**Finding the pressure at which Ti2V3MoN6 (P3m1) reaches a target lattice parameter c**

For Ti2V3MoN6 (P3m1), the pressure is varied until the lattice parameter c comes to 14.6077 Å, within 0.0100 Å. The calculations use PBE in Quantum ESPRESSO. The available settings are 0, 5, 10 and 15 GPa, and runs at any other setting are not possible.

Starting at 15 GPa gives 14.5396 Å.
Value too low. The correction follows from the fact that pressure usually shortens the lattice parameters, so 5 GPa is run next and gives 14.6741 Å.
From the last two runs, a linear estimate gives roughly 9.9 GPa. The closest setting that can be used is 10 GPa. It yields 14.6045 Å.
That meets the target of 14.6077 Å. Search complete.